### Biaxial strain in the (001) plane required for a target density in La4N3F3 (P2/m)

This memo describes a search for the biaxial strain in the (001) plane at which La4N3F3 (P2/m) has a density of 6.18 g/cm³, within 0.02 g/cm³. Each run is a calculation with r2SCAN in the unnamed plane-wave code. Only the settings -4.5, -3, -1.5 and 0 % can be used for the calculations.

We start at 0 %, which gives 6.13 g/cm³. So far the result is too low. It is known that stretching a crystal usually lowers its density, and this points to -1.5 % as the next setting. That run gives 6.21 g/cm³. Since -1.5 % and 0 % are adjacent settings and their results enclose 6.18 g/cm³ without meeting the tolerance, no setting satisfies the search. The nearest result, 6.21 g/cm³, belongs to -1.5 %. Linear interpolation between the two results suggests about -0.9 % for 6.18 g/cm³.